Target: a volume per atom of 12.89 Å³, within 0.20 Å³. Candidates: 10 crystals that contain ruthenium. Each is calculated in turn with r2SCAN, using VASP 6.6.1.

The mean atomic mass of each candidate is already known:

```
candidate    structure  mean atomic mass (u)
IrRuO4            Cmmm                  59.5
KScRu2O6        P4/mmm                  38.2
Sr2TiRuO6        Fm-3m                  42.0
PtRuW2            Pmm2                 166.0
Hf2Ru3MoSi3       Amm2                  93.4
RuBiO3             R3c                  71.6
NbRuN2            P2/m                  55.5
Al3Cu2Ru          Fmm2                  51.5
Al4Ir2Ru2Mo       P3m1                  87.8
FeRu2Bi        Heusler                 116.7
```

Earlier results for crystals that contain ruthenium show that those with a higher mean atomic mass mostly have a larger volume per atom. This guides the choice.

First candidate: Al4Ir2Ru2Mo, with 16.85 Å³. Too high, so next a crystal with a lower mean atomic mass: KScRu2O6, at 38.2 u. It gives 11.51 Å³. Linear estimate from the last two results: mean atomic mass about 51.0 u. The nearest remaining candidate, Al3Cu2Ru at 51.5 u, gives 13.60 Å³. A straight line through the last two results puts the target at a mean atomic mass of about 47.0 u. Of those left, Sr2TiRuO6 (42.0 u) is nearest and gives 12.06 Å³. After four runs, the search ends without a match. The results so far and the rule that guided the search put the wanted mean atomic mass between 42.0 u and 51.5 u, but no untried candidate falls in that range. The closest result was that of Al3Cu2Ru, at 13.60 Å³.